Using Quantum ESPRESSO 7.5 with PBE, we look for the thickness of a film with (11-20) faces at which the ionisation energy of AlGa2P3 (P3m1) comes to 5.518 eV, to within 0.006 eV. At settings other than 3.9, 5.8, 7.8 and 9.7 Å, no runs can be done.

A first calculation at 5.8 Å returns 5.532 eV.
Since the value is too high and a single run cannot tell the direction, 7.8 Å is tried next, giving 5.517 eV.
The target of 5.518 eV is met within the tolerance, and the search is complete after two runs.